For Al4As2PN (Cm), I searched for the biaxial strain in the (001) plane that gives a mean nearest-neighbour distance of 2.206 Å within 0.002 Å, using calculations with GFN1-xTB in tblite. I could only run the calculations at -3, -1.5, 0, +1.5 and +3 %.

At +3 %, where I began, the value came out as 2.213 Å. Because stretching a crystal usually moves its atoms apart, and my value was too high, I tried 0 % next and obtained 2.197 Å.

A straight line through the last two runs reaches the target at about +1.7 %. The nearest setting I could use was +1.5 %, and it gave 2.205 Å. That is close enough to the target of 2.206 Å, and the search ended after three runs.